### A computational search of crystals that contain thallium for a specified maximum zone-centre phonon frequency without LO shift

The maximum zone-centre phonon frequency without LO shift is to be calculated, candidate by candidate, for 12 crystals that contain thallium until one matches 194.9 cm⁻¹ within 20.0 cm⁻¹. All runs use MACE-MPA-0 in MACE.

Known values of mean atomic mass for the candidates are as follows.

| candidate | structure | mean atomic mass (u) |
|---|---|---|
| ZnTl2SiS4 | C2/m | 78.8 |
| Al2Tl2CoAu | R-3m | 119.8 |
| Mn2GaTlNi4 | R-3m | 77.3 |
| LiTlSnSb2 | P-4m2 | 114.7 |
| TlCuPb2O5 | P4/mmm | 84.7 |
| TlGeN2 | P6_3/mmc | 76.3 |
| ZrZnTl2S4 | C2/m | 86.7 |
| TlSe | I4/mcm | 141.7 |
| TlTe | I4/mcm | 166.0 |
| Tl2CuAgS4 | I-4 | 88.6 |
| TlS | I4/mcm | 118.2 |
| TlCdSbS | R3m | 117.7 |

Guided by earlier results for crystals that contain thallium, in which the maximum zone-centre phonon frequency without LO shift is mostly lower where the mean atomic mass is higher, the search proceeds accordingly.

Starting with TlTe, we obtain a maximum zone-centre phonon frequency without LO shift of 143.2 cm⁻¹.

The value is too low. Next comes Al2Tl2CoAu, with a lower mean atomic mass of 119.8 u, giving 332.5 cm⁻¹.

Since the value lies above the target, we choose TlSe, a crystal with a higher mean atomic mass (141.7 u). It returns 183.7 cm⁻¹.

This is the crystal sought, and the search ends after three runs.